### Adjustment of pressure to reach the required change in volume per atom of Zn5Cd3 (Pmm2)

For Zn5Cd3 (Pmm2), the pressure is varied until the change in volume per atom equals −10.95 % within 0.40 %. Each run is a PBEsol calculation in GPAW. Calculations can be carried out for 3, 6, 9 and 12 GPa only, and at no other setting.

The first run, at 9 GPa, gives −9.06 %. Since the result exceeds the target and a single point gives no direction, a probe at 6 GPa follows. It returns −6.60 %. By a linear estimate, the target lies at about 11.3 GPa. Running at the nearest available setting, 12 GPa, gives −11.13 %. The result meets the target of −10.95 % within tolerance. The search ends after three runs.